Finding the biaxial strain in the (001) plane that gives AlInB2Sb4 (Cm) a wanted density

At which biaxial strain in the (001) plane does the density of AlInB2Sb4 (Cm) reach 5.70 g/cm³, within 0.01 g/cm³? This is answered with PBEsol calculations in VASP. The available settings are -3, -2, -1 and 0 %. Runs at other values are not possible.

Starting at 0 %, the value comes out as 5.51 g/cm³. So far the result is too low. From physics we know that stretching a crystal usually lowers its density. Following that, the next run is at -2 %, which gives 5.64 g/cm³. The linear estimate from the last two runs is about -2.9 %. The nearest setting that can be used is -3 %. It gives 5.70 g/cm³. This meets the target: at -3 % the value is 5.70 g/cm³. The search took three runs.